# Adjusting pressure to set the lattice parameter a of SnSiO4 (Pmma)

Calculations with PET-MAD-S 1.6 in UPET were used to find the pressure that brings the lattice parameter a of SnSiO4 (Pmma) to 5.53 Å within 0.01 Å. Within this data set, the setting takes the values 0, 1.5, 3, 4.5 and 6 GPa only.

A first run was made at 3 GPa. It gives 5.46 Å. The value obtained so far is too low, and pressure usually shortens the lattice parameters. The search therefore moved to 1.5 GPa, where the result is 5.49 Å. A linear estimate based on the last two runs gives about -0.5 GPa. Of the available settings, 0 GPa is closest. It yields 5.53 Å. The result agrees with the target of 5.53 Å within the tolerance, so no further runs were made.